# Selecting among crystals that contain beryllium by elastic constant C13

Here the aim is to find, among 11 crystals that contain beryllium, one with an elastic constant C13 of 43 GPa, within 2 GPa. The calculations use PET-OMat-S+D3(BJ) in UPET and cover one candidate at a time. The following table collects known values. It lists the formation energy of each candidate, as found in earlier calculations.

```
candidate   structure  formation energy (eV/atom)
Be2AsI           P3m1                       -0.15
Zn3BeSeS3         R3m                       -0.85
BaBeTe2          P3m1                       -0.55
Be2BiI           P3m1                        0.28
Zn2BeSeS2        P3m1                       -0.80
ZnBe3Te2S2        R3m                       -0.60
Be2SbI           P3m1                        0.10
BaBeSe2          P3m1                       -0.85
Be2PI            P3m1                       -0.25
BeCd2Te2Se       P3m1                       -0.37
Zn2BeS3          P3m1                       -0.92
```

Among crystals that contain beryllium, the formation energy and the elastic constant C13 mostly move in opposite directions. So a higher formation energy points to a lower elastic constant C13. This guides the next choice.

The search starts with BaBeTe2. It gives 21 GPa.

Since this is too low, Zn2BeS3 is chosen next. Its formation energy, -0.92 eV/atom, is lower. It gives 47 GPa.

This lies above the target. A crystal with a higher formation energy is tried next: Zn2BeSeS2, at -0.80 eV/atom. The result is 44 GPa.

The value is close enough to 43 GPa. This crystal is therefore the answer.